We seek the biaxial strain in the (001) plane at which AlB2N3 (Cm) has a minimum direct gap of 3.31 eV, to within 0.04 eV, and we use rev-vdW-DF2 in VASP 6.6.1 to find it. We can run the calculation only at -2.4, -1.2, 0, +1.2 and +2.4 %.

The first run, at 0 %, gives 3.51 eV. We are above the target but cannot yet tell which way to move, so we calculate at −2.4 % as well. This gives 3.95 eV. A linear estimate from the last two runs places the target near +1.1 %. We run at +1.2 %, the closest available setting, and obtain 3.34 eV. The result is close enough to the target of 3.31 eV, so no further run is needed.